# Screening crystals that contain tin by mean nearest-neighbour distance

We want to find, among 12 crystals that contain tin, one with a mean nearest-neighbour distance of 2.1605 Å give or take 0.0300 Å. Each candidate is calculated in turn using SevenNet 0.13.0 with SevenNet-l3i5. The table below lists the mean atomic mass of each candidate, which is already known.

```json
[
  {"candidate": "WSnO5 (Cc)", "mean atomic mass (u)": 54.6},
  {"candidate": "SrZrTiSnO6 (F-43m)", "mean atomic mass (u)": 44.1},
  {"candidate": "GaSnF5 (Immm)", "mean atomic mass (u)": 40.5},
  {"candidate": "Si3GeSn2C4 (R3m)", "mean atomic mass (u)": 44.2},
  {"candidate": "SnPbSO2 (P4/mmm)", "mean atomic mass (u)": 78.0},
  {"candidate": "ZrSi2SnO8 (Cm)", "mean atomic mass (u)": 32.8},
  {"candidate": "Li2In2Sn2Sb3As (Fmm2)", "mean atomic mass (u)": 92.1},
  {"candidate": "CoSn (P6/mmm)", "mean atomic mass (u)": 88.8},
  {"candidate": "BaCuSnS4 (I4mm)", "mean atomic mass (u)": 64.0},
  {"candidate": "Ca2RuSnO6 (P4/mmm)", "mean atomic mass (u)": 39.6},
  {"candidate": "NaLaTiSnO6 (P4mm)", "mean atomic mass (u)": 42.4},
  {"candidate": "BaSrZrSnO6 (F-43m)", "mean atomic mass (u)": 53.1}
]
```

Earlier results for crystals that contain tin show that those with a higher mean atomic mass mostly have a larger mean nearest-neighbour distance. This guides which candidate to try next. To begin, we calculate NaLaTiSnO6 and obtain 2.1212 Å. Too low, so we pick a candidate with a higher mean atomic mass. SrZrTiSnO6 has 44.1 u and gives 2.1627 Å. That matches 2.1605 Å within the tolerance, so this crystal is the one, found after two runs.